## InN (zinc blende) and share of In replaced by Sc: a step-by-step search for a wanted lattice parameter a

In this example we want to find the share of In replaced by Sc at which the lattice parameter a of InN (zinc blende) comes to 4.9295 Å, within 0.0060 Å. We answer this with calculations using r2SCAN in the unnamed code. Only 0, 25, 50, 75 and 100 % are available as settings for the runs, and any answer must be chosen from among them.

To get started, we calculate at 0 % and obtain 4.9993 Å. Since the first run sat at the edge of the available settings and its value was too high, all remaining candidates lie on one side. Of these, 25 % comes next, and it gives 4.9647 Å. A linear estimate from the last two runs points to roughly 50 %. The nearest setting we can use is 50 %, which gives 4.9318 Å. That result is close enough to the target, 4.9295 Å, and the search ends after three runs.